Setting the volume per atom to reach a chosen pressure in GaP (zinc blende)

The task is to set the volume per atom so that the pressure of GaP (zinc blende) is 1.9 GPa, give or take 0.2 GPa. We use r2SCAN+D4 calculations in VASP. Only the following settings are possible for the runs: 19.614, 19.836, 20.107, 20.24, 20.415 and 20.645 Å³.

The first result, at 20.107 Å³, is -0.5 GPa. The result was too low, so the setting had to change. From physics, a smaller volume means a higher pressure. This points to 19.836 Å³, which gave 0.8 GPa.

A linear estimate from the last two runs gives about 19.61 Å³. The closest setting we have is 19.614 Å³. The run there gives 1.9 GPa. This is within the tolerance, and the search is finished.

The next table shows every run in the order it was done.

| volume per atom (Å³) | pressure (GPa) |
|---|---|
| 20.107 | -0.5 |
| 19.836 | 0.8 |
| 19.614 | 1.9 |